## Selecting a crystal by density from a set of crystals of space group Cmmm that contain sulfur

We want to find, among 10 crystals of space group Cmmm that contain sulfur, a crystal with a density of 2.27 g/cm³, allowing 0.20 g/cm³ either way. The density is calculated one candidate after another with PBE in VASP.

Each candidate is listed below together with its mean atomic mass, which is known beforehand.

| candidate | mean atomic mass (u) |
|---|---|
| SnS | 75.4 |
| CaS2 | 34.7 |
| ScS | 38.5 |
| Ta2PtS4 | 97.9 |
| In4TeS | 103.2 |
| Be3Te2S | 52.4 |
| MoS2 | 53.4 |
| Mg2BeS3 | 25.6 |
| SnPb3S4 | 108.6 |
| PdSnS4 | 58.9 |

For crystals of space group Cmmm that contain sulfur, earlier results indicate that mean atomic mass and density mostly rise together: those with a higher mean atomic mass tend to have a higher density. We let this steer the search. For MoS2, our first candidate, the result is 4.66 g/cm³. This is too high, so we turn to a crystal with a lower mean atomic mass: Mg2BeS3, whose mean atomic mass is 25.6 u. It gives 2.39 g/cm³. The result meets the condition, so this is the crystal sought, found after two runs.